Searching over the pressure for a wanted lattice parameter c in WMo2N3 (P6_3/mmc)

At which pressure does the lattice parameter c of WMo2N3 (P6_3/mmc) reach 17.1410 Å, within 0.0040 Å? Calculations with r2SCAN in VASP should answer this. Calculations can be done at 0, 2.5, 5 and 7.5 GPa and at no other setting.

Run one is at 2.5 GPa and yields 17.1158 Å. The value so far is too low. Since pressure usually shortens the lattice parameters, the next setting to try is 0 GPa. It gives 17.1437 Å. This meets the target, and we stop.